Using PBEsol in VASP 6.6.1, I compute the effective hole mass of one candidate after another among 8 crystals that contain oxygen until one is at 2.5 mₑ to within 0.1 mₑ. All geometries come from an earlier relaxation with LDA.

From earlier calculations I already have the band gap of each candidate:

| candidate | band gap (eV) |
|---|---|
| Ge3SnO8 (C2/m) | 1.54 |
| LuTaO4 (Pc) | 3.66 |
| ZrHfIn4Si2O14 (Cm) | 2.92 |
| Al2O3 (C2/m) | 4.70 |
| ScInCdO4 (R3m) | 1.32 |
| NbInPb2O6 (P4/mmm) | 0.74 |
| Mg2GeSnO6 (R3) | 3.47 |
| InPb2SbO6 (P4/mmm) | 0.70 |

Previous results for crystals that contain oxygen link a larger band gap with a larger effective hole mass in most cases, and I choose the next candidate with that in mind.

Candidate 1 is InPb2SbO6. Result: 0.6 mₑ. The result is below the target, so I picked Mg2GeSnO6, with a larger band gap of 3.47 eV. Result: 1.9 mₑ. Too low. I moved to Al2O3, whose band gap is larger (4.70 eV), and got 3.8 mₑ. Linear estimate: band gap about 3.86 eV. Nearest remaining: LuTaO4, 3.66 eV. Result: 2.5 mₑ. That matches 2.5 mₑ within tolerance, so I have my crystal.